**Finding a desired Fermi velocity among crystals that contain lithium**

We look among 8 crystals that contain lithium for one with a Fermi velocity of 11.981 ×10⁵ m/s, within 0.100 ×10⁵ m/s. The Fermi velocity is calculated for one candidate at a time, with MS2 in GPAW. We used structures relaxed with PBE.

The known mean atomic masses of the candidates are as follows.

```
candidate          mean atomic mass (u)
LiIn2Ru (Heusler)                 84.41
LiIn2Rh (Heusler)                 84.87
LiHg (CsCl type)                 103.77
LiInO (P4/mmm)                    45.92
LiIn2Pd (Heusler)                 85.75
LiGa2Au (Heusler)                 85.84
LiIn2Ir (Heusler)                107.20
Li2InTl (F-43m)                   83.27
```

Among crystals that contain lithium, those with a higher mean atomic mass mostly have a higher Fermi velocity, according to earlier results. The search uses this trend. The search begins with LiIn2Rh, which gives 8.946 ×10⁵ m/s. Below the target, the search moves to a higher mean atomic mass and takes LiHg (103.77 u). This gives 11.934 ×10⁵ m/s. The result is close enough to 11.981 ×10⁵ m/s, so this is the crystal looked for.